**Sr3CrN3 (P6_3/m): adjusting pressure to reach a chosen mean nearest-neighbour distance**

We look for the pressure that gives Sr3CrN3 (P6_3/m) a mean nearest-neighbour distance of 2.112 Å, to within 0.002 Å, using PET-OMat-S in UPET. The only settings we can calculate are 0, 2.5, 5 and 10 GPa.

We start at 0 GPa and get 2.125 Å. So far the value is too high, and pressure usually brings the atoms closer together. This points to 5 GPa as the next setting. It gives 2.112 Å. That lies close enough to 2.112 Å, and the search ends after two runs.